## Finding the biaxial strain in the (001) plane at which Ni3Cu2AgSn2 (Pmm2) reaches a target mean nearest-neighbour distance

Here the biaxial strain in the (001) plane is varied until the mean nearest-neighbour distance of Ni3Cu2AgSn2 (Pmm2) comes to 2.622 Å, allowing 0.001 Å either way. Each run is a PET-OMat-S calculation in UPET 0.3.1. Of all the settings one might want, only 0, +1.2, +2.4 and +3.6 % can actually be computed.

Starting at 0 %, the calculation gives 2.639 Å.

The first run used a setting at one end of the range, and its value came out too high. That leaves only the settings on one side, so the next run uses +2.4 %. It gives 2.622 Å.

That counts as a match for the target, and the search is finished after two runs.